The aim is a lattice parameter a of 4.6801 Å for TiSi2 (Fddd), with a tolerance of 0.0060 Å. The required pressure is located by a series of PBEsol calculations in VASP. The settings considered here are restricted to 0, 4, 8 and 12 GPa.

At 0 GPa, a value of 4.7580 Å is obtained. It is known that pressure usually shortens the lattice parameters. With the current value too high, the calculation was therefore repeated at 8 GPa, which yielded 4.6805 Å. The result is therefore sufficiently close to the target of 4.6801 Å, and no further runs were needed.